We want to know the strain along [11-20] under uniaxial stress for which the transverse strain of AlInTe2 (R-3m) comes to 0.95 % within 0.10 %. Calculations with PBEsol, carried out in SIESTA 5.4.2, will tell us. The set of possible settings is fixed: runs can be made at -2.4, -1.2, +1.2 and +2.4 %, but not at any other value.

As a starting point we take +2.4 %, and the result is −0.99 %. Since the value is too low and a crystal that is stretched in one direction usually shrinks across it, there is no need to test settings on the other side. The next run, at −1.2 %, produces 0.48 %. Fitting a straight line through the last two runs, we expect the target at about −2.4 %, so the next run is at −2.4 %, the nearest possible setting. It gives 0.94 %. The result is within the accepted tolerance, so we can stop.